## Finding a given volume per atom within crystals that contain caesium

The aim is to find, among 15 crystals that contain caesium, one with a volume per atom of 19.90 Å³, within 0.90 Å³. Candidates are calculated one by one with SevenNet-l3i5+D3(BJ) in SevenNet 0.13.0. The candidates and their known mean atomic masses:

```
candidate     structure  mean atomic mass (u)
Cs3Rb5O4             Cm                 74.17
Cs2S3            Cmc2_1                 72.40
Cs3RbO2            R-3m                 86.03
Cs3I2Br            C2/m                122.07
CsRbSnF6          P-3m1                 50.12
Cs2O               R-3m                 93.94
Cs2TlBiBr6        Fm-3m                115.86
Cs3CdCl5         I4/mcm                 76.49
Cs2NaLaBr5Cl       I4mm                 86.27
Cs2Sn2I3Br3        Cmmm                112.37
CsRbBr2          P4/mmm                 94.55
Cs2PtI6           Fm-3m                135.81
Cs3ZnCl5         I4/mcm                 71.26
Cs2O               Pnma                 93.94
Cs3TaO8           I-42m                 58.97
```

Within crystals that contain caesium, earlier results indicate that the volume per atom is mostly larger where the mean atomic mass is higher. This guides which candidate comes next. The first candidate is Cs2TlBiBr6, with a volume per atom of 42.06 Å³. A lower mean atomic mass should lower the result, so Cs3TaO8 (58.97 u) follows and gives 19.34 Å³. This is the crystal the search was looking for.